The task is to find the share of Os replaced by Fe that gives In3Os (P4_2/mnm) a refractive index at 193 nm of 0.759, to within 0.020. The refractive index at 193 nm is calculated with PBEsol in VASP. Calculations can be run only at the settings 0, 25, 50 and 100 %.

We begin at 0 %. The result is 0.945. With the first run at the edge of the range and its value too high, one side of the range is closed. The next run is at 25 %. Its value is 0.852. By a linear estimate, the target lies at about 50 %. The closest setting we can use is 50 %, which gives 0.748. This meets the target of 0.759 within the tolerance. The search stops after three runs.